I sought the biaxial strain in the (001) plane at which the volume per atom of LiLaPbP2 (Pmmm) comes to 21.532 Å³ with a tolerance of 0.040 Å³, running vdW-DF-cx calculations in SIESTA 5.4.2 at several settings. Calculations are available only at the following settings: -2.25, -1.5, -0.75 and 0 %.

A first calculation at 0 % yields 21.788 Å³. The search has so far produced a value that is too high. As stretching a crystal usually gives it more volume, the setting to try next is -1.5 %. Its result is 21.311 Å³. From the last two runs, a linear estimate puts the target at roughly -0.81 %. At -0.75 %, the nearest available setting, the result is 21.551 Å³. This meets the target of 21.532 Å³ within the tolerance, which concludes the search.

The following table gathers the runs described above in the order in which they were made.

| strain (%) | volume per atom (Å³) |
|---|---|
| 0 | 21.788 |
| -1.5 | 21.311 |
| -0.75 | 21.551 |